There are 10 crystals of space group P3m1 to choose from, and the one wanted has an effective electron mass of 0.394 mₑ, to within 0.020 mₑ. Its effective electron mass is found by calculations with rev-vdW-DF2 in VASP, done for one candidate after another. From previous calculations, the minimum direct gap is known for all of the candidates. These values are collected in the table.

| candidate | minimum direct gap (eV) |
|---|---|
| W2TeS3 | 1.020 |
| CdSn3O4 | 0.787 |
| YGeSb3Te7 | 0.432 |
| Zr3Hf2Se3S7 | 0.947 |
| ScBN2 | 2.327 |
| Sr3SnI8 | 2.056 |
| W2TeSe3 | 1.128 |
| Ga5In3Se6S2 | 0.562 |
| WMo2O6 | 1.272 |
| HgPbS2 | 0.808 |

Previous results for crystals of space group P3m1 indicate that the effective electron mass is mostly larger where the minimum direct gap is larger. This relation guided the search.

The first calculation is for Ga5In3Se6S2 and gives 0.099 mₑ. This is too low, so the next candidate has a larger minimum direct gap: WMo2O6, with 1.272 eV. It gives 0.647 mₑ. The last two results give a straight line. The target lies at a minimum direct gap of about 0.944 eV. Of the candidates left, Zr3Hf2Se3S7 is closest (0.947 eV). It gives 0.617 mₑ. Since the result is above the target, a crystal with a smaller minimum direct gap is chosen next. This is CdSn3O4, whose minimum direct gap is 0.787 eV, and it gives 0.408 mₑ. The result is within the tolerance, which means this crystal is the answer, found after four runs.